### Thickness of a film with (100) faces as a means to set the mean nearest-neighbour distance of HfO2 (rutile)

MACE-MPA-0+D3(BJ) calculations with MACE 0.3.16 locate the thickness of a film with (100) faces giving HfO2 (rutile) a mean nearest-neighbour distance of 2.033 Å (tolerance 0.003 Å). The accessible settings are restricted to 4.8, 7.2, 9.6 and 12 Å.

At 9.6 Å, the result is 2.016 Å.

A second point is needed, as the value is too low and its trend unknown. At 12 Å, it is 2.034 Å.

This satisfies the tolerance, and the search is complete after two runs.